Task: among 9 crystals of space group P2/m, find one with a Young's modulus of 44.1 GPa to within 10.0 GPa. Candidates are calculated one after another with PET-MAD-S 1.6+D3(BJ) in UPET 0.3.1. Each candidate's mean nearest-neighbour distance is known from previous calculations and listed below.

```
candidate    mean nearest-neighbour distance (Å)
YSc2Al3N6                                  2.048
ZrHf3Sn4S16                                2.552
CaCdI4                                     3.032
HfSi3O8                                    1.802
ZrSeS                                      2.608
ZrPtSn2Se8                                 2.606
BiSbTeSe2                                  2.885
Ga2Te2ICl                                  2.449
YSc2InN4                                   2.280
```

In earlier results for crystals of space group P2/m, those with a larger mean nearest-neighbour distance mostly showed a lower Young's modulus. So we lean on the mean nearest-neighbour distance when choosing.

Run 1 is YSc2InN4, and the Young's modulus comes out as 305.5 GPa. Since the value exceeds the target, the next candidate is BiSbTeSe2, whose mean nearest-neighbour distance is larger at 2.885 Å. Its result is 47.4 GPa. This one fits 44.1 GPa within the tolerance, so the search ends here after two runs.